The maximum zone-centre phonon frequency without LO shift of crystals of two elements and the search for a target value

Which of 10 crystals of two elements has a maximum zone-centre phonon frequency without LO shift of 193 cm⁻¹, within 20 cm⁻¹? To find out, the maximum zone-centre phonon frequency without LO shift is calculated with PBEsol in VASP 6.6.1 for one candidate at a time. As a starting point, earlier calculations supply the volume per atom of each candidate, summarised below.

```
candidate   structure  volume per atom (Å³)
BaNa2        P6_3/mmc                 43.60
OsB2         P6_3/mmc                  8.99
V3Zn             Pmm2                 13.16
CuBi        NiAs type                 20.79
NiAg3          P4/mmm                 15.00
NbMo3            Immm                 15.82
LuC2           I4/mmm                 12.37
PbBr2            Pnma                 29.80
HfIr3      Cu3Au type                 15.07
Nb3Al           Fm-3m                 17.08
```

To guide the choice, we rely on earlier results for crystals of two elements: in these, a larger volume per atom is mostly found together with a lower maximum zone-centre phonon frequency without LO shift.

Our first calculation is for Nb3Al, and the result is 307 cm⁻¹.

Too high. Following the rule of thumb, we move to a larger volume per atom and calculate CuBi (20.79 Å³), which gives 202 cm⁻¹.

With this value inside the tolerance, the search is complete after two runs, and this crystal is the one sought.